This section looks for a crystal among 13 crystals that contain phosphorus whose Young's modulus is 43.60 GPa, give or take 2.00 GPa. Candidates are calculated one by one with SevenNet-0 in SevenNet 0.13.0.

Earlier calculations give the formation energy of each candidate, as listed below.

| candidate | structure | formation energy (eV/atom) |
|---|---|---|
| AlGa4P4N | Cm | −0.355 |
| Cd2SiGeP4 | I-4 | −0.169 |
| Ca3PF3 | Pm-3m | −2.629 |
| Mg2CdCu3P4 | P-42m | −0.163 |
| Al6SbAsP4 | Cm | −0.516 |
| Al6AsP5 | P3m1 | −0.619 |
| TaNbAsP | Imm2 | −0.744 |
| In5Sb2P3 | I-4m2 | −0.138 |
| Al3In3Sb2As3P | P31m | −0.283 |
| Zn4Sn4Sb2AsP5 | P1 | −0.159 |
| AlGaSbP | Pmm2 | −0.294 |
| Al4Bi2SbP | P3m1 | −0.087 |
| In6AsP5 | P3m1 | −0.213 |

Looking at earlier results for crystals that contain phosphorus, a higher formation energy usually comes with a lower Young's modulus. The search makes use of this.

Starting with AlGaSbP, the calculation gives 57.89 GPa.

Too high, so a higher formation energy is called for. The next choice is Al4Bi2SbP, at −0.087 eV/atom, and it yields 43.40 GPa.

So this crystal is the one sought, found in two runs.